The task is to find the biaxial strain in the (001) plane at which the volume per atom of CuSe2 (Pnnm) reaches 19.213 Å³, within 0.030 Å³. PBEsol calculations in SIESTA provide the answer. We can run calculations only at -1.6, -0.8, 0, +0.8 and +1.6 %.

The first run, at 0 %, gives 19.478 Å³.

The current result is too high, and stretching a crystal usually gives it more volume. The search therefore tries −1.6 % next and obtains 19.222 Å³.

That meets the target of 19.213 Å³ within the tolerance, and the search stops.